Calculations with PET-OMat-S in UPET are used to answer one question: at which biaxial strain in its plane does HfMoS4 (single layer) reach a mean nearest-neighbour distance of 2.463 Å, within 0.001 Å? Runs can only be made at 0, +0.75, +1.5 and +2.25 %.

At +1.5 %, the starting point, the value comes out as 2.468 Å.

Here the result is too high. Since stretching a crystal usually moves its atoms apart, we can tell where to look rather than guess. The next run uses +0.75 %, and it yields 2.463 Å. We are now within the tolerance, and the search is complete.